Which of 11 crystals that contain gallium has a minimum direct gap of 1.203 eV, within 0.100 eV? We calculate the minimum direct gap for one candidate at a time with PBE in Quantum ESPRESSO 7.5. The mean atomic mass is already known for each candidate:

| candidate | mean atomic mass (u) |
|---|---|
| Lu2AlGa2N5 (I4mm) | 58.6 |
| Y3GaO6 (R3) | 43.2 |
| NaGaO2 (Pna2_1) | 31.2 |
| AlGa4As5 (Cm) | 68.0 |
| Sc5GaN6 (P-62m) | 31.5 |
| AlGaB2N4 (Pm) | 21.8 |
| YGa6InN8 (P-42m) | 45.9 |
| Al6GaAs7 (R3m) | 54.0 |
| YGa3O6 (R3) | 39.4 |
| Al2Ga5InN8 (Cm) | 39.3 |
| AlGa3P4 (Cm) | 45.0 |

Among crystals that contain gallium, a higher mean atomic mass mostly goes with a smaller minimum direct gap. Earlier results show this, and the search uses it.

1. Candidate 1 is AlGaB2N4, with a result of 4.010 eV.
2. The result is above the target. Next is YGa6InN8, whose mean atomic mass is higher, at 45.9 u. It gives 1.288 eV.

This crystal meets the target of 1.203 eV. The search ends here.